Which of 12 crystals of four elements has a longitudinal speed of sound of 4.7 km/s, within 0.1 km/s? We calculate the longitudinal speed of sound with MACE-MPA-0 in MACE 0.3.16, one candidate at a time. The following table lists the mean atomic mass of each candidate, which is known beforehand.

| candidate | structure | mean atomic mass (u) |
|---|---|---|
| LaNbSn2O6 | C2/m | 57 |
| MnCoNi9Pt | P4mm | 70 |
| BaCaHf2O6 | P4/mmm | 63 |
| In4Te2SeS | Pm | 103 |
| AlFe2BiO6 | R3 | 44 |
| BaSrSb4O12 | P2/m | 50 |
| ScInBi2O6 | R3 | 67 |
| ZnHg2Se2S | Cm | 109 |
| Zn2CdSnO4 | Pm | 53 |
| Ga5Sb2AsN2 | C2 | 70 |
| Al3In3AsP5 | Pmm2 | 55 |
| ScAl2GaN4 | Pm | 28 |

The choice of the next candidate follows a trend seen in earlier results for crystals of four elements: a higher mean atomic mass mostly comes with a lower longitudinal speed of sound.

The search starts with Ga5Sb2AsN2. Its longitudinal speed of sound is 4.0 km/s.

This result is too low, so we turn to a crystal with a lower mean atomic mass: LaNbSn2O6, whose mean atomic mass is 57 u. It gives 4.7 km/s.

This is the crystal the search looks for, and the search ends after two runs.